Determination of the biaxial strain in the (010) plane at which In3Ag3SnSb (Pm) reaches a target strain normal to the plane

Target: strain normal to the plane of In3Ag3SnSb (Pm) equal to 3.2 %, tolerance 0.4 %. Variable: biaxial strain in the (010) plane. Method: r2SCAN. Program: VASP. Runs are available only at the following settings: -2.4, -1.2, +1.2 and +2.4 %.

Starting at +2.4 %, the result is -3.8 %.
The current result is too low. It is known that a crystal that is stretched in a plane usually gets thinner across it. Accordingly, -1.2 % is chosen next. Result: 1.9 %.
The last two results, joined by a straight line, put the target near -2.0 %. The run is made at -2.4 %, the closest available setting, and gives 3.4 %.
The result agrees with the target of 3.2 % within the tolerance. The search is complete after three runs.

All runs described above are listed below in order of execution.

| strain (%) | normal strain (%) |
|---|---|
| 2.4 | -3.8 |
| -1.2 | 1.9 |
| -2.4 | 3.4 |